Among 10 crystals that contain zirconium, the aim is to find one with a band gap of 0.78 eV, within 0.04 eV, by calculating the band gap with RPBE in GPAW 26.7.0 for one candidate after another. The structures used here had been relaxed beforehand with PBE+D3(BJ). Each candidate's mean atomic mass is known beforehand and appears in the table below.

| candidate | mean atomic mass (u) |
|---|---|
| ZrSeS (P3m1) | 67 |
| Zr2TiTaSe8 (C2/m) | 87 |
| ZrHfTiSe6 (R3) | 88 |
| ZrSnSe3S (P3m1) | 80 |
| ZrHfS4 (P-3m1) | 66 |
| ZrSnTe4 (P2/m) | 120 |
| ZrS2 (CdI2 type) | 52 |
| Zr2Hf3S10 (C2/m) | 69 |
| ZrSn2S6 (P-3m1) | 58 |
| ZrCl4 (C2/c) | 47 |

For crystals that contain zirconium, earlier results indicate that the band gap is mostly smaller where the mean atomic mass is higher. The search uses this as a guide.

The search starts with ZrCl4, which gives 3.53 eV. Since the result is too high, the next candidate has a higher mean atomic mass. This is ZrHfTiSe6, at 88 u, and it gives 0.00 eV. Taking a straight line through the last two results, a mean atomic mass of about 79 u should meet the target. This makes ZrSnSe3S, at 80 u, the next choice, and it gives 0.44 eV. Linear estimation from the last two results suggests a mean atomic mass of about 74 u. Nearest among those left is Zr2Hf3S10, with 69 u, which gives 0.74 eV. Since this is within the tolerance of the target value, this crystal is the one that was looked for, found after four runs.